At which pressure does the product of resistivity and mean free path of HfB2 (P6/mmm) reach 21.625 ×10⁻¹⁶ Ω m², within 0.020 ×10⁻¹⁶ Ω m²? Calculations with PBEsol in the unnamed plane-wave code should answer this. Keep in mind that runs are restricted to 0, 2.5, 5, 7.5 and 10 GPa.

A first run at 2.5 GPa comes out at 21.536 ×10⁻¹⁶ Ω m².

That falls short of the target. A second run at 0 GPa should show the direction, and it gives 21.632 ×10⁻¹⁶ Ω m². Good enough. The search is finished.